## The bulk modulus of crystals of four elements: a targeted search

Among 11 crystals of four elements, a crystal is sought whose bulk modulus equals 171.7 GPa to within 9.0 GPa. Candidates are calculated one after the other with PET-MAD-S 1.6 in UPET 0.3.1.

For each candidate, the mean nearest-neighbour distance has been obtained in earlier calculations. These values are as follows.

| candidate | mean nearest-neighbour distance (Å) |
|---|---|
| Zn3Be2SeS4 (I-4m2) | 2.25 |
| Ge2Sn2Te3Se (Cm) | 2.84 |
| AlGaIn4P6 (P3m1) | 2.46 |
| ZrHf2TiSi4 (Pm) | 2.54 |
| ZrHf4TiN4 (Pm) | 2.24 |
| Hf3TiMo2N6 (P-62m) | 2.18 |
| Zn3Cd2SeS4 (Cm) | 2.39 |
| Al2InBSb4 (P3m1) | 2.56 |
| AlGa2InSb4 (R3m) | 2.68 |
| HfTi5C3N3 (Cm) | 2.12 |
| Si3SnSe7S (P1) | 2.27 |

Among crystals of four elements, a larger mean nearest-neighbour distance has mostly gone with a lower bulk modulus in earlier results, and the search makes use of this. Starting with Al2InBSb4, the calculation gives a bulk modulus of 53.9 GPa. This is too low, so a crystal with a smaller mean nearest-neighbour distance is taken next: Zn3Be2SeS4, whose mean nearest-neighbour distance is 2.25 Å. It gives 79.6 GPa. The result lies below the target. Moving to a smaller mean nearest-neighbour distance, the next candidate is HfTi5C3N3, at 2.12 Å, and it gives 259.2 GPa. A straight line through the last two results puts the target at a mean nearest-neighbour distance of about 2.18 Å. Of those left, Hf3TiMo2N6 comes nearest (2.18 Å), and it gives 255.2 GPa. With the value too high, ZrHf4TiN4 is chosen next for its larger mean nearest-neighbour distance of 2.24 Å. Its result is 177.6 GPa. This identifies the crystal sought, after five runs.